## Looking for a target longitudinal speed of sound among crystals of space group R3m that contain sulfur

We are looking for a crystal among 10 crystals of space group R3m that contain sulfur with a longitudinal speed of sound of 4.5 km/s, give or take 0.1 km/s. Each candidate is calculated in turn with MACE-MPA-0 in MACE 0.3.16.

Earlier calculations give the mean nearest-neighbour distance for each candidate:

| candidate | mean nearest-neighbour distance (Å) |
|---|---|
| Mg2Pb3SeS4 | 2.817 |
| Hg5Se2S3 | 2.623 |
| Mg5SeS4 | 2.483 |
| Mg4HgSe2S3 | 2.521 |
| Mg2Zn2CdS5 | 2.410 |
| Cd4Te2SeS | 2.714 |
| ZnHgS2 | 2.416 |
| Sn4Se3S5 | 2.636 |
| YInS2 | 2.863 |
| CdZnS2 | 2.410 |

Among crystals of space group R3m that contain sulfur, a larger mean nearest-neighbour distance has mostly gone together with a lower longitudinal speed of sound in earlier results, which helps guide the choice here.

First up is Cd4Te2SeS, with a longitudinal speed of sound of 3.3 km/s. That is too low, so we pick a crystal with a smaller mean nearest-neighbour distance next: Mg5SeS4, whose mean nearest-neighbour distance is 2.483 Å. It gives 5.9 km/s. A straight line through the last two results puts the target at a mean nearest-neighbour distance of about 2.607 Å. Of the candidates left, Hg5Se2S3 comes nearest (2.623 Å), and it gives 2.9 km/s. Drawing a straight line through the last two points, the target should be near a mean nearest-neighbour distance of 2.548 Å. We take Mg4HgSe2S3 (2.521 Å), the nearest one left, and get 4.4 km/s. So this crystal matches within the tolerance, and the search stops here.